### Finding the strain along [100] under uniaxial stress that gives In2CdTe2Se2 (C2) a desired volume per atom

The question here is at which strain along [100] under uniaxial stress the volume per atom of In2CdTe2Se2 (C2) reaches 33.11 Å³, within 0.05 Å³. Calculations with PBE in GPAW are used to answer it. Calculations are available only at the following settings: -3, -1.5, 0, +1.5 and +3 %.

A first calculation at +1.5 % yields 33.83 Å³. The value so far is too high. Since stretching a crystal usually gives it more volume, the next setting to try is 0 %, which gives 33.58 Å³. From a linear estimate based on the last two runs, the target should be reached near -2.8 %. The closest setting we can use is -3 %, and it yields 33.11 Å³. Since this agrees with 33.11 Å³ within the tolerance, the search is complete after three runs.